In this example, the strain along [0001] under uniaxial stress is sought at which the minimum direct gap of AlGa2N3 (P3m1) reaches 2.10 eV, within 0.01 eV. The question is answered by calculations with PBEsol in FLEUR. The choice of settings is limited, since a run can be set up only at 0, +0.8, +1.6 and +2.4 %.

First, the calculation is run at 0 %, giving 2.30 eV. The search was started at an extreme setting, and the result came out too high. Only one direction is left open. With +0.8 %, the next run yields 2.24 eV. If a straight line is drawn through the last two results, the target is reached at about +2.67 %. The run is made at the nearest available setting, +2.4 %, and gives 2.10 eV. This is within the tolerance, so the search is complete.